### Search over biaxial strain in the (0001) plane for the mean nearest-neighbour distance of SiGe (P3m1)

The aim is the biaxial strain in the (0001) plane at which SiGe (P3m1) has a mean nearest-neighbour distance of 2.4213 Å, within 0.0009 Å. Runs with PBEsol in GPAW 26.7.0 are used to find it. Runs are available only at 0, +1.5, +3 and +4.5 %.

At 0 %, the first result is 2.4038 Å. It is known that stretching a crystal usually moves its atoms apart. The value so far being too low, +3 % was chosen next and gave 2.4186 Å. Still short of the target after a step in the right direction, the search moves on to +4.5 %: 2.4211 Å. This lies within the tolerance of the target, so the search ends.